**Picking a crystal by density of states near the Fermi level among films that contain niobium**

I wanted one of 13 films that contain niobium with a density of states near the Fermi level of 1.038 states/eV per atom, within 0.030 states/eV per atom. The candidates were calculated one by one with PBEsol in Quantum ESPRESSO.

For each candidate, the mean nearest-neighbour distance is already available from earlier calculations:

| candidate | crystal structure | film | mean nearest-neighbour distance (Å) |
|---|---|---|---|
| Ti2NbN3(001) | I4/mmm | 6.4 Å | 2.0734 |
| NbSb2(010) | C2/m | 7.2 Å | 2.7845 |
| HfNbO4(100) | P-42_1m | 4.8 Å | 1.9061 |
| TaNb2Ru9(0001) | P-3m1 | 13.3 Å | 2.6414 |
| NbWMo2(010) | Cmmm | 4.5 Å | 2.5621 |
| Ti3Nb2N5(110) | I4/mmm | 6.4 Å | 2.0561 |
| NbAsP(100) | – | 8 Å, As at the surface | 2.4231 |
| NbNi3(100) | I4/mmm | 3.6 Å | 2.4158 |
| TiNbC2(11-20) | R-3m | 9.3 Å | 2.1161 |
| NbMo5(010) | Cmmm | 4.5 Å | 2.5353 |
| TaNbW2Mo2(010) | Amm2 | 4.5 Å | 2.5992 |
| TaNbC2(100) | C2/m | 11.0 Å | 2.1637 |
| TiNbAlC(10-10) | P-3m1 | 8.0 Å | 2.2544 |

For films that contain niobium, earlier results suggest that those with a larger mean nearest-neighbour distance mostly have a higher density of states near the Fermi level too. That helps narrow down which candidate to try. The first candidate is TaNbC2(100), and its density of states near the Fermi level comes out at 0.385 states/eV per atom. Too low. Moving to a larger mean nearest-neighbour distance, the next candidate is TaNb2Ru9(0001) (2.6414 Å), which gives 1.027 states/eV per atom. This one meets the target of 1.038 states/eV per atom, so the search ends here after two runs.